The question is which biaxial strain in the (0001) plane brings the volume per atom of Mg2ZnCdO4 (P3m1) to 12.6 Å³ within 0.1 Å³. It is answered by runs with PET-MAD-S 1.6 in UPET 0.3.1. Results can be obtained at -1.2, 0, +1.2 and +2.4 % only.

At 0 %, the first calculation gives 12.9 Å³. So far the value is too high. It is known that stretching a crystal usually gives it more volume. This points to -1.2 % as the next setting. The result is 12.7 Å³. This meets the target of 12.6 Å³. The search took two runs.